Calculations at the r2SCAN level with the unnamed code were used to find the share of Cu replaced by In for which the bulk modulus of YCu (CsCl type) equals 61.38 GPa to within 0.70 GPa. No runs are possible at settings other than 0, 25, 50, 75 and 100 %.

At 0 %, a value of 75.15 GPa was obtained. The first run sat at the edge of the available settings and exceeded the target. The search therefore moved inward to 25 %, where the result was 70.26 GPa. A linear estimate from the previous two runs suggests 70 %. Accordingly, 75 % was chosen as the nearest available setting, yielding 65.67 GPa.

The result moved toward the target without reaching it. A run at 100 %, further in the same direction, gave 61.29 GPa. The deviation from the target of 61.38 GPa is smaller than the tolerance, and the search was stopped at this point. Exactly 61.38 GPa would be reached at approximately 99.5 %, as estimated by interpolation between the runs.